### Screening crystals that contain boron for a target transverse speed of sound

Task: find which of 9 crystals that contain boron has a transverse speed of sound of 3.994 km/s, within 0.090 km/s. The transverse speed of sound is calculated for one candidate at a time with MACE-MPA-0 in MACE. Known mean atomic mass for all candidates:

```
candidate           mean atomic mass (u)
YB6 (Pm-3m)                        21.97
Ti2InB (P6_3/mmc)                  55.34
Be3B2O6 (P4_2/mnm)                 13.15
Sc3InB (Pm-3m)                     52.10
Y2Re4Si2BC (C2/m)                 100.16
FeNiB (Ima2)                       41.78
Hf8BN3O4 (R-3m)                    96.55
MnFe3B4 (Pm)                       33.21
Ta6WB7 (C2/m)                      96.09
```

Among crystals that contain boron, earlier results show that a higher mean atomic mass mostly goes with a lower transverse speed of sound. This guides the choice of candidates.

The search starts with Y2Re4Si2BC, whose transverse speed of sound comes out as 2.467 km/s. The result lies below the target, so the search moves to a lower mean atomic mass. Ti2InB, at 55.34 u, gives 3.113 km/s. Next, with a lower mean atomic mass: MnFe3B4 (33.21 u), giving 4.792 km/s. Linear estimate: mean atomic mass of about 43.73 u. Nearest remaining candidate: FeNiB (41.78 u), giving 3.911 km/s. The crystal therefore meets the target 3.994 km/s, which completes the search.